Target: a minimum direct gap of 2.9 eV for GaSe (P6_3/mmc), to within 0.1 eV. Variable: number of layers. Calculations: HSE06@PBE, GPAW 26.7.0. All structures had been relaxed with PBE+D3(BJ) before these calculations. Calculations are available only at 1, 2, 3 and 4 layers.

An initial calculation at 4 layers gives 1.9 eV. Run 1 was placed at a boundary setting and returned a value below the target. All remaining candidates lie on one side of it. The next run, at 2 layers, returned 2.3 eV. The last step went in the right direction but not far enough. The next run, at 1 layer, gives 2.9 eV. The deviation from the target 2.9 eV is within the tolerance, so the search stops here.